This search determines which of 10 crystals of space group Fm-3m reaches a volume per atom of 33.609 Å³ within 0.800 Å³. The volume per atom is obtained with SevenNet-l3i5 in SevenNet 0.13.0, for one candidate per run. Each candidate is listed with its mean atomic mass, which does not need to be calculated.

| candidate | mean atomic mass (u) |
|---|---|
| K2WBr6 | 82.4 |
| Sr2FeSnO6 | 44.6 |
| LaAl2FeO6 | 34.5 |
| Mg6FeNiO8 | 24.3 |
| HfTiCl6 | 54.9 |
| La2TiGaS6 | 58.8 |
| K2MgZnF6 | 28.2 |
| Sr2MnCoO6 | 38.5 |
| Ba2VInO6 | 53.6 |
| Li3Hg | 55.4 |

Earlier results for crystals of space group Fm-3m show that those with a higher mean atomic mass mostly have a larger volume per atom. This guides the choice of candidates.

The search begins with LaAl2FeO6, which gives 10.423 Å³. Since the value falls short of the target, the search moves to a higher mean atomic mass. K2WBr6, at 82.4 u, gives 33.525 Å³. K2WBr6 meets the target with 33.525 Å³. The search required two runs.